### Screening crystals that contain hafnium by maximum atomic spin moment

The goal here is to find, among 12 crystals that contain hafnium, one with a maximum atomic spin moment of 7.0 μB, within 0.1 μB. Candidates were calculated one after another with PBE+U in VASP.

Previous calculations already provide the volume per atom for all candidates. They are collected in the table.

```
candidate,structure,volume per atom (Å³)
Hf2MnCuF11,C2/m,14.78
Rb2HfFe3F12,C2/m,17.88
HfCoF6,Cmme,11.82
SrHfNi2O6,R-3c,14.07
Gd6Hf3FeW4,P6_3/mmc,22.67
HfV4Pb5O15,Pmm2,14.60
Cs2HfCo3F12,R-3m,17.68
HfVCuO4,Imma,12.34
KHf2FeF11,Cm,15.67
Ca2HfMnO6,Fm-3m,12.12
LiHfCoO4,Imma,10.96
Hf2MnAu2F14,C2/m,15.73
```

Among crystals that contain hafnium, a larger volume per atom has mostly gone with a larger maximum atomic spin moment in earlier results, and the search uses this.

The first candidate is Rb2HfFe3F12, whose maximum atomic spin moment comes out at 3.8 μB. Below the target, so the search turns to a larger volume per atom. For Gd6Hf3FeW4, with a volume per atom of 22.67 Å³, the result is 7.0 μB. That settles it. This crystal is the one looked for, after two runs in total.